**Which value of the pressure brings NaS (P-62m) to the wanted mean nearest-neighbour distance**

To see where the mean nearest-neighbour distance of NaS (P-62m) comes to 2.5078 Å within 0.0020 Å, I varied the pressure and calculated each case with PBE in VASP. Any run I do has to be at one of 0, 0.5, 1 and 2 GPa, as no other settings are possible.

The first calculation was at 0 GPa. It came out at 2.5227 Å.

The last result was too high, and since pressure usually brings the atoms closer together, 1 GPa was the sensible next setting. That run gave 2.5066 Å.

This meets the target of 2.5078 Å within the tolerance, and I ended the search after two runs.